This search looked for a crystal among 10 crystals of four elements whose maximum zone-centre phonon frequency without LO shift was 625.3 cm⁻¹ to within 20.0 cm⁻¹. Each candidate was calculated separately with PBE in Quantum ESPRESSO.

Values of mean atomic mass, available in advance for all candidates, are listed here.

| candidate | structure | mean atomic mass (u) |
|---|---|---|
| SrFeCO2 | P4/mmm | 37.5 |
| CsKICl | R3m | 83.6 |
| AlInCu2O4 | C2/m | 41.6 |
| LaAgSO | P3m1 | 73.7 |
| BaCd2SeC | P3m1 | 90.6 |
| BaPbPI | Pmm2 | 125.6 |
| Mg4Al6SO12 | I-43m | 21.0 |
| Ga2SbAs2P | Imm2 | 73.7 |
| Na2LiFeF6 | P-3m1 | 22.3 |
| Li2Be2TeC | P4mm | 28.6 |

Among crystals of four elements, a higher mean atomic mass had mostly gone with a lower maximum zone-centre phonon frequency without LO shift in earlier results, and the choice was guided by this.

The first calculation, for BaCd2SeC, gave 390.4 cm⁻¹. Since the last result fell short of the target, LaAgSO was tried next, as its mean atomic mass of 73.7 u was lower. It gave 264.9 cm⁻¹. Contrary to the rule of thumb, LaAgSO moved the result away from the target. This showed that mean atomic mass alone did not decide the outcome, and the search went on. Since the last result fell short of the target, Na2LiFeF6 was tried next, as its mean atomic mass of 22.3 u was lower. It gave 618.6 cm⁻¹. This crystal was accepted as the one sought, which ended the search.